LaS (rock salt): Drude plasma energy as controlled by pressure

Using PBE in VASP, the pressure was adjusted from run to run to bring the Drude plasma energy of LaS (rock salt) to 5.803 eV, within 0.009 eV. The available settings are limited to 0, 1, 2 and 3 GPa.

Starting at 1 GPa, the value obtained is 5.742 eV. This is too low, and a single run does not show which direction to take, so a second run is made at 2 GPa. It gives 5.799 eV. As this is close enough to the target of 5.803 eV, no further runs were needed.